**Ionisation energy of WMo3S8 (single layer) tuned by biaxial strain in its plane**

Goal: an ionisation energy of 5.704 eV (within 0.010 eV) for WMo3S8 (single layer), to be reached by adjusting the biaxial strain in its plane. All runs used PBE in GPAW. Only the settings 0, +0.8, +1.6 and +3.2 % were available for runs.

Started at +1.6 %. Result: 5.795 eV. Since the value was too high and one run gave no direction, the next run was placed at +3.2 %. Result: 5.702 eV. The search ended here, since the result was inside the tolerance. Total: two runs. Between the runs, interpolation gave about +3.166 % as the setting for exactly 5.704 eV.